Calculations with TM in VASP 6.6.1 were performed for one candidate at a time, in order to identify among 8 crystals with the zinc-blende structure one whose minimum direct gap is 3.49 eV, within 0.08 eV. Earlier calculations have provided the volume per atom for each candidate. These values are given below.

```
candidate,volume per atom (Å³)
BN,5.9
InP,25.4
ZnS,19.3
AlP,20.3
BP,11.5
MgTe,33.1
AlSb,29.0
ZnTe,27.8
```

The selection was guided by earlier results for crystals with the zinc-blende structure, in which a larger volume per atom is mostly accompanied by a smaller minimum direct gap. A value of 1.61 eV was obtained for the first candidate, ZnTe. As the value fell short of the target, ZnS, whose volume per atom is smaller at 19.3 Å³, was calculated next and gave 2.32 eV. A crystal with a smaller volume per atom was needed after this low value, and BP, at 11.5 Å³, was calculated, giving 3.50 eV. The search was accordingly concluded, this crystal being the one that was looked for.